For MgGeO3 (R32), the band gap depends on the biaxial strain in the (0001) plane. The aim is to find the setting that gives 4.8 eV within a tolerance of 0.1 eV, and HSE06 calculations in VASP are used for this. The calculations were performed on structures previously relaxed with PBEsol. The settings at which a calculation may be performed are restricted to -2.4, -1.2, 0, +1.2 and +2.4 %.

First, the calculation is carried out at −2.4 %. The result is 5.1 eV. The first run was made at the extreme setting, and the value obtained is too high. Only settings on one side remain, so −1.2 % is taken next. It gives 5.0 eV. From a linear estimate based on the last two results, the target should be reached near +1.2 %. The run is therefore made at +1.2 %, the closest setting available, and 4.6 eV is obtained. A straight-line estimate from the last two runs gives approximately 0.0 %. The nearest possible setting, 0 %, is taken, and a value of 4.8 eV results. This is within the tolerance, and the search is ended.